# Choosing one of the crystals of space group Amm2 that contain antimony by its density of states near the Fermi level

I tried to identify which of 10 crystals of space group Amm2 that contain antimony has a density of states near the Fermi level matching 0.95 states/eV per atom within 0.03 states/eV per atom. For this I ran PBEsol calculations in Quantum ESPRESSO 7.5, one candidate at a time. The candidates and their known mean atomic mass are given in the following table.

```
candidate   mean atomic mass (u)
Zn3GaNi3Sb                 70.46
AlFe3Ni3Sb                 61.54
Al2B2SbN3                  29.92
Ga3SbN4                    48.37
GaB2SbN4                   33.64
Y3Sc3FeSb2                 77.88
VPb2SbO6                   68.31
GaIn3Sb3N                  99.18
Co3Cu3Sb2                  76.37
AuSbSeS                   107.44
```

Among crystals of space group Amm2 that contain antimony, a higher mean atomic mass mostly goes with a higher density of states near the Fermi level, according to earlier results. This helped me decide which candidate to try.

I started with Al2B2SbN3, which gave 0.17 states/eV per atom.

This was too low, so I chose a crystal with a higher mean atomic mass next: Y3Sc3FeSb2, whose mean atomic mass is 77.88 u. It gave 1.02 states/eV per atom.

A linear estimate from the last two results pointed to a mean atomic mass of about 73.93 u. I picked Co3Cu3Sb2, with 76.37 u, as the closest remaining crystal and obtained 0.93 states/eV per atom.

So the answer is Co3Cu3Sb2, with 0.93 states/eV per atom. This took three runs.